I searched 11 crystals that contain gallium for an effective hole mass of 0.681 mₑ, allowing 0.050 mₑ. The calculations were made with PBE in VASP 6.6.1, one candidate after another.

As a starting point, here are the band gaps of the candidates from earlier calculations.

| candidate | structure | band gap (eV) |
|---|---|---|
| Al3GaO6 | Pm | 3.15 |
| Al3GaIn2As6 | Cm | 0.50 |
| Al4Ga3As7 | R3m | 0.78 |
| Al4GaP5 | R3m | 1.57 |
| Sc2GaH9 | P-3m1 | 1.95 |
| Ga4InP5 | Imm2 | 1.19 |
| Ga6AsP5 | R3 | 1.15 |
| YAlGa2N4 | Cmm2 | 1.57 |
| Sr2GaAgO4 | P4/mmm | 1.38 |
| Al3Ga2As4P | R3m | 0.88 |
| AlGaIn2N4 | I-42m | 0.65 |

Among crystals that contain gallium, a larger band gap has mostly gone together with a larger effective hole mass in earlier results, and this guided the search. The first candidate was Al3GaIn2As6, for which the effective hole mass came out as 0.107 mₑ. As the value was too low, I moved to Al4GaP5, whose band gap of 1.57 eV is larger. It gave 0.318 mₑ. The result being too low, the next candidate was Sc2GaH9, which has a larger band gap (1.95 eV). It gave 0.686 mₑ. That result identifies the crystal I was looking for, and no further candidates were examined.